The task is to find out at which pressure the volume per atom of Zr9Pd11 (I4/m) equals 16.9 Å³, within 0.1 Å³, using calculations with r2SCAN in VASP. The available settings are 0, 4, 8 and 16 GPa, and runs can only be done at these values.

For a start, we try 0 GPa, which gives 18.4 Å³. The value so far is too high. Since pressure lowers the volume per atom, the next run uses 4 GPa, and it gives 18.0 Å³. If we draw a straight line through the last two results, it hits the target at about 15.0 GPa. We run the nearest available setting, 16 GPa, and get 16.8 Å³. This result is within the tolerance, and we are done after three runs.